# Data on WMoSn2S8 (Pmm2): mean nearest-neighbour distance versus biaxial strain in the (100) plane

Calculations with rVV10 in the unnamed plane-wave code were used to determine at which biaxial strain in the (100) plane the mean nearest-neighbour distance of WMoSn2S8 (Pmm2) comes to 2.4677 Å, within 0.0006 Å. Runs are available at -4.5, -3, -1.5 and 0 % and at no other settings, which means the setting in question can only be one of these.

The search begins at 0 %, where the result is 2.4760 Å.

It is known that stretching a crystal usually moves its atoms apart. With the current value too high, this pointed the search toward -3 %, and the run there gave 2.4681 Å.

This lies within the tolerance, so the search ends here after two runs.